Which share of Ga replaced by In brings the lattice parameter a of Al2Ga2AsP3 (Amm2) to 3.973 Å within 0.008 Å? Runs with PBE in VASP 6.6.1 answer this. The available settings are 0, 25, 50, 75 and 100 %. No other settings can be run.

The first run, at 100 %, gives 4.089 Å.

The first run used an end setting and gave a value that was too high. Only settings on one side remain. The next is 50 %, which gives 4.018 Å.

The linear estimate is about 18 %. We use 25 %, the nearest setting, and obtain 3.978 Å.

This lies within the tolerance of the target. The search took three runs.